The question here is at which biaxial strain in the (001) plane the volume per atom of InP (zinc blende) reaches 24.993 Å³, to within 0.030 Å³. We answer it with Vashishta calculations in LAMMPS 22 Jul 2025. Any answer must be taken from the settings that can actually be run, which are -1.5, -0.75, 0, +0.75 and +1.5 %.

The first run, at +1.5 %, gives 25.586 Å³. As stretching a crystal usually gives it more volume, and the result so far is too high, 0 % is tried next. It yields 25.262 Å³. A linear estimate from the last two runs gives about -1.25 %. The nearest setting we can use is -1.5 %, and it yields 24.923 Å³. The runs at -1.5 % and 0 % lie on either side of the target, so the next one is at -0.75 %, between them, giving 25.094 Å³. None of the available settings is within the tolerance. The target, 24.993 Å³, falls between the results for -1.5 % and -0.75 %, and these two are neighbours. Of the two, -1.5 % is closer, with 24.923 Å³. Drawing a straight line between the two results gives about -1.19 % for the target.